Search over biaxial strain in its plane for a chosen electron affinity of Ge2CO2 (single layer)

The question is at which biaxial strain in its plane the electron affinity of Ge2CO2 (single layer) reaches 5.68 eV, within 0.01 eV. This is answered by calculations with PBEsol in Quantum ESPRESSO. Calculations can be carried out at -3, -1.5, 0, +1.5 and +3 % only.

The initial run was done at 0 % and yields 5.80 eV.

Too high a value is obtained. To find the direction, a further run was made at +3 %, with a result of 5.90 eV.

From a straight line through the two most recent results, the target should be met near -3.6 %. The run was made at -3 %, the nearest possible setting, giving 5.69 eV.

That lies within the tolerance, and no further runs were needed.